Minimum direct gap across crystals that contain chlorine: a search for a target value

Which of 12 crystals that contain chlorine has a minimum direct gap of 3.33 eV, within 0.10 eV? We calculate the minimum direct gap candidate by candidate with LDA in FLEUR. We take the crystal structures as relaxed with rev-vdW-DF2 and do not relax them again.

The mean atomic mass is already known for every candidate. The table lists it:

| candidate | structure | mean atomic mass (u) |
|---|---|---|
| PbCl2 | P6_3mc | 93 |
| Sn4AsClF4 | Cm | 66 |
| Tl2ICl | Amm2 | 143 |
| BiSeCl | P6_3mc | 108 |
| ZnCl2 | R-3m | 45 |
| CdPbCl4 | P2/m | 77 |
| LiCl | I4/mmm | 21 |
| BiSCl | P6_3mc | 92 |
| CdGe2Cl6 | P-3m1 | 52 |
| SnPbCl4 | P2/m | 78 |
| In2ICl | Amm2 | 98 |
| Ca3SnCl8 | P3m1 | 44 |

Among crystals that contain chlorine, a higher mean atomic mass has mostly gone together with a smaller minimum direct gap in earlier results, and the search makes use of this.

Candidate one is LiCl, which yields 5.54 eV.

The result lies above the target. We move to a higher mean atomic mass and choose CdPbCl4 (77 u), which yields 3.39 eV.

The value meets the target of 3.33 eV within the tolerance, so this crystal is the one we want.